The target is a strain normal to the plane of -0.732 % for SiO2 (rutile), to within 0.080 %. Runs with PBE in VASP at different values of the biaxial strain in the (001) plane are used to locate it. We were able to run the calculations at -1.5, -0.75, +0.75 and +1.5 %, and at no other settings.

A first calculation at +0.75 % gives a value of -0.373 %. Because a crystal that is stretched in a plane usually gets thinner across it, a result that is too high tells us which side of the range to try next. We therefore choose +1.5 % and obtain -0.728 %. This is within the tolerance, and the search ends with two runs in total.